# Matching a wanted formation energy across crystals that contain aluminium

Which of 13 crystals that contain aluminium has a formation energy of -0.7616 eV/atom, within 0.0700 eV/atom? We calculate the formation energy for one candidate at a time, with PBE in VASP.

Earlier work gives us the mean nearest-neighbour distance for all candidates. The table collects them.

```
candidate	mean nearest-neighbour distance (Å)
Al2GaIn3As4P2 (C2)	2.4985
Al3InAs4 (P-43m)	2.5122
ScAlN2 (Pna2_1)	1.9471
AlAg (I4_1/amd)	2.8571
YAlBi2O6 (P4/mmm)	2.1212
Al3Ni3CuPt (P4mm)	2.5055
Al4GaAs4P (R3m)	2.4513
AlAuS2 (P6_3/mmc)	2.3399
AlIn3O6 (R-3)	2.0536
Al2CoCu (P4mm)	2.4743
TiAlWMo (F-43m)	2.7348
Ta3AlC2 (P6_3/mmc)	2.3098
Sc4AlInBN7 (Cm)	1.9697
```

Earlier data on crystals that contain aluminium show a trend. Those with a larger mean nearest-neighbour distance mostly also have a higher formation energy. We let this trend guide the search.

Candidate one is AlAg. The calculation gives -0.0208 eV/atom. We need a lower value, so we move to a smaller mean nearest-neighbour distance. Al3Ni3CuPt has 2.5055 Å and gives -0.5829 eV/atom. A straight line through the two latest results points to a mean nearest-neighbour distance near 2.3937 Å. The remaining candidate closest to this is AlAuS2 (2.3399 Å). The calculation yields -0.7275 eV/atom. That matches the target of -0.7616 eV/atom, and we stop here after three runs.